Determination of the pressure that gives LiLaCdP2 (Pmmm) a prescribed volume per atom

Calculations with MACE-MPA-0 in MACE 0.3.16 are used to find the pressure at which the volume per atom of LiLaCdP2 (Pmmm) comes to 19.45 Å³, allowing a deviation of 0.10 Å³. Calculations can be performed only at the following settings: 0, 2.5, 5 and 10 GPa.

The search begins at 0 GPa, where the value obtained is 20.27 Å³. The next run uses 2.5 GPa and gives 19.51 Å³. This setting was chosen because the value so far was too high, and pressure lowers the volume per atom. The deviation from the target is within the tolerance, and the search ends here.